To locate the share of Ti replaced by Zr at which SrTiO3 (cubic perovskite) attains a mean nearest-neighbour distance of 2.1470 Å within 0.0060 Å, we performed SevenNet-0+D3(BJ) calculations in SevenNet at several settings. The setup permits computations at 0, 25, 50, 75 and 100 %, and no further settings are included in the series.

We begin at 75 %, where the calculation yields 2.2039 Å. Because the value is too high and the direction of the change is not yet known, a second calculation is carried out at 100 %, giving 2.2608 Å. The linear estimate from the last two runs places the target at roughly 50 %, so the next run is made at 50 %, the nearest setting available. It gives 2.1570 Å. The last step went in the right direction but not far enough, so we continue further to 25 %, which gives 2.1294 Å. No setting reaches the target of 2.1470 Å within the tolerance. The results for the neighbouring settings 25 % and 50 % lie on either side of it, and 50 %, with 2.1570 Å, is the closer one. A straight line through both results crosses the target at approximately 41 %.